We screen 12 crystals of space group I-4m2 that contain phosphorus for a maximum zone-centre phonon frequency without LO shift of 333.93 cm⁻¹, with a tolerance of 3.00 cm⁻¹. Each calculation uses GFN1-xTB in tblite and treats a single candidate. Each candidate is listed with its known mean atomic mass.

```
candidate   mean atomic mass (u)
Al2GaAs2P                  50.75
In5As2P3                   81.69
Al3AsP2                    36.30
In3As2P                    87.55
Al2InP3                    43.62
B3AsP2                     28.22
Al2InAsP2                  50.94
AlGa2As2P                  57.87
AlGa2In2P5                 55.09
AlIn2AsP2                  65.58
AlGa4As3P2                 59.26
In5SbAs2P2                 90.77
```

The choice of candidates follows a trend in earlier results for crystals of space group I-4m2 that contain phosphorus. There, a higher mean atomic mass mostly comes with a lower maximum zone-centre phonon frequency without LO shift.

The first candidate is AlGa2As2P. Its maximum zone-centre phonon frequency without LO shift comes out as 352.24 cm⁻¹.

This exceeds the target. The next candidate has a higher mean atomic mass. We choose AlGa4As3P2, with 59.26 u, which yields 351.91 cm⁻¹.

The value lies above the target, so we move to a higher mean atomic mass. AlIn2AsP2 has 65.58 u and gives 364.36 cm⁻¹.

AlIn2AsP2 does not follow the trend. Its result moves away from the target, so the mean atomic mass is not the sole guide. The search goes on. Since the value is above the target, we try In5As2P3, with a higher mean atomic mass of 81.69 u. This gives 349.30 cm⁻¹.

Since the value is above the target, we try In3As2P, with a higher mean atomic mass of 87.55 u. This gives 331.00 cm⁻¹.

It matches 333.93 cm⁻¹ within the tolerance. The search ends after five runs.